Target: a formation energy of -2.050 eV/atom, within 0.100 eV/atom. Candidates: 10 crystals of space group F-43m. Method: MACE-MPA-0 in MACE 0.3.16, one candidate per run. The table lists the mean nearest-neighbour distance of each candidate, taken from earlier calculations.

| candidate | mean nearest-neighbour distance (Å) |
|---|---|
| KLaZrHfO6 | 2.24 |
| CaLiPb2 | 3.35 |
| MgZnGa4O8 | 2.00 |
| MgCu4Sn | 2.65 |
| AlCoNiCu | 2.47 |
| KLiTi4O8 | 2.05 |
| ErNi4Ag | 2.59 |
| ScTaIr6B | 2.24 |
| ZnCuRh4O8 | 2.04 |
| Mg4TiSnO8 | 1.97 |

Among crystals of space group F-43m, those with a larger mean nearest-neighbour distance mostly have a higher formation energy, according to earlier results. The search uses this trend.

First, ErNi4Ag: the formation energy is -0.314 eV/atom. Since the value is too high, we try MgZnGa4O8. Its mean nearest-neighbour distance of 2.00 Å is smaller. The result is -2.113 eV/atom. This is the crystal sought. In total, two runs were made.